Among 8 films with (11-20) faces, the search looks for one whose electron affinity comes to 4.0 eV, give or take 0.1 eV, calculating candidates one by one with PBEsol+D3(BJ) in SIESTA 5.4.2. The geometry of each crystal came from an earlier relaxation with r2SCAN, a method other than the one used for the values here.

The table below gathers the band gap of each candidate, taken from earlier calculations.

| candidate | crystal structure | film | band gap (eV) |
|---|---|---|---|
| MgSiO3(11-20) | R3c | 7.3 Å | 3.533 |
| InCdSbS(11-20) | R3m | 4.4 Å | 2.130 |
| GaInS3(11-20) | R3c | 12.7 Å | 1.415 |
| KIO3(11-20) | R3m | 12.3 Å | 2.925 |
| In5Sb2AsP2(11-20) | R3m | 8.7 Å | 0.970 |
| Ge(11-20) | P6_3/mmc | 4.0 Å, H-capped | 2.949 |
| AlIn2P2N(11-20) | P3m1 | 5.8 Å | 0.631 |
| Cd4HgS5(11-20) | R3m | 8.3 Å | 1.611 |

The choice is guided by a trend seen in earlier results for films with (11-20) faces: those with a larger band gap mostly have a smaller electron affinity. To start with, KIO3(11-20) is calculated and gives 3.0 eV. That is too low, so the next candidate should have a smaller band gap: Cd4HgS5(11-20), with 1.611 eV. It gives 4.2 eV. On a linear estimate from the last two results, the target lies at a band gap near 1.830 eV. InCdSbS(11-20), with 2.130 eV, is the closest of the remaining crystals and gives 3.2 eV. The search closes here with nothing found. The results so far, read together with the rule that guided each choice, place the wanted band gap between 1.611 eV and 2.130 eV. No candidate left to try lies in that range, and the closest any result came was Cd4HgS5(11-20)'s 4.2 eV.